For Ti2PdIrSi4 (Pm), we seek the strain along [010] under uniaxial stress that yields a transverse strain of -0.4 % to within 0.1 %, by means of PET-OMat-S calculations in UPET. The search is restricted to the discrete settings -1.5, -0.75, +0.75 and +1.5 %.

The first calculation, at -1.5 %, gives 0.7 %.

The result to date is too high. It is established that a crystal that is stretched in one direction usually shrinks across it, so the search continues with -0.75 %, for which a value of 0.3 % is obtained.

The last two runs, joined by a straight line, indicate a setting of about +0.56 %. The nearest available choice is +0.75 %, returning -0.4 %.

The target is reproduced within the tolerance, and the search terminates at this point.